This memo tracks a search through 11 crystals that contain tin for an effective hole mass of 1.548 mₑ, within 0.060 mₑ. Each candidate is run separately with PBE in CP2K 2026.2. The band gap for each candidate is already known from earlier calculations:

```
candidate           band gap (eV)
Cs2RbSn3I9 (P-3m1)            0.4
TiSnPb2O6 (Fm-3m)             2.3
Ti2SnPbO6 (R32)               1.1
Sn2O3 (P2_1/c)                1.2
Zn2Sn2AsP3 (C2)               0.4
GeSnN2 (P2_1/c)               1.2
Si11Sn (C2)                   0.6
TiSnS4 (I-4m2)                0.3
BaSn2PbO6 (P4/nbm)            1.1
HfSi2SnO8 (P3)                3.4
SiGe4SnN8 (Pm)                1.6
```

For crystals that contain tin, earlier results point to a trend: the band gap and the effective hole mass mostly rise together. So a larger band gap suggests a larger effective hole mass, and we pick accordingly.

For the first candidate, Cs2RbSn3I9, the effective hole mass is 0.045 mₑ. Too low. Next is HfSi2SnO8, whose band gap is larger at 3.4 eV, and it gives 1.531 mₑ. That matches the target of 1.548 mₑ, and the search ends with this crystal.